Target: minimum direct gap of 1.869 eV, tolerance 0.100 eV. Candidates: 13 single layers. Method: PBE+D3(BJ). Program: SIESTA 5.4.2. Calculations are made one candidate at a time.

Earlier calculations give the following values of mean nearest-neighbour distance for the candidates.

```
candidate  mean nearest-neighbour distance (Å)
Bi3SbS6                                   2.76
Mg2ZnCl6                                  2.50
Bi3SbSe6                                  2.89
ZnCd2Cl6                                  2.56
CdSnBr6                                   2.69
SnS2                                      2.61
HgSnBr6                                   2.69
BiSb3Te6                                  3.05
SnSe2                                     2.76
Ca2ZnCl6                                  2.60
ZnCdP2S6                                  2.18
MgCdCl4                                   2.56
BiSbSe3                                   2.89
```

For single layers, earlier results indicate that mean nearest-neighbour distance and minimum direct gap mostly move in opposite directions: a larger mean nearest-neighbour distance goes with a smaller minimum direct gap. This relation is used to select candidates.

1. The search begins with Ca2ZnCl6, which gives 4.799 eV.
2. Above target. Selecting a larger mean nearest-neighbour distance: BiSb3Te6, mean nearest-neighbour distance 3.05 Å, result 0.980 eV.
3. Below target. Selecting a smaller mean nearest-neighbour distance: Bi3SbSe6, mean nearest-neighbour distance 2.89 Å, result 1.226 eV.
4. The value is too low. SnSe2, with its smaller mean nearest-neighbour distance of 2.76 Å, is calculated next and yields 1.145 eV.
5. Contrary to the guiding assumption, SnSe2 gives a value further from the target. Mean nearest-neighbour distance alone does not account for the result. Further candidates are calculated. To raise the result, CdSnBr6 is chosen, whose mean nearest-neighbour distance is smaller (2.69 Å). Its value is 1.839 eV.

This crystal meets the criterion, which concludes the search.